Using LDA in SIESTA 5.4.2, we vary the pressure for In2Te3 (R-3m) until its lattice parameter a comes to 4.21 Å, within 0.01 Å. The set of possible settings is limited to 0, 0.5, 1 and 2 GPa.

Starting at 0 GPa, we get 4.25 Å.

The current result is too high. We know that pressure usually shortens the lattice parameters, so we move to 1 GPa, and the value there is 4.23 Å.

From the last two runs, a linear estimate places the target at about 2.00 GPa. At 2 GPa, the nearest available setting, we obtain 4.21 Å.

At 2 GPa, the result of 4.21 Å meets the target of 4.21 Å, after three runs.